The biaxial strain in the (0001) plane is varied until the minimum direct gap of NaCNO (R3m) equals 7.633 eV to within 0.005 eV. Each run is a calculation with mBJ in VASP 6.6.1. Prior to these calculations, all structures were relaxed with r2SCAN. Runs can be carried out at -1.5, -0.75, 0, +0.75 and +1.5 % only.

At +1.5 %, the starting point, the calculation returns 7.697 eV. At the extreme setting used first, the computed value is too high. The remaining settings lie on a single side, and 0 % is taken next. It gives 7.632 eV. The deviation from 7.633 eV is within the tolerance. The search is therefore complete after two runs. By interpolation between the runs, exactly 7.633 eV corresponds to a setting of approximately +0.023 %.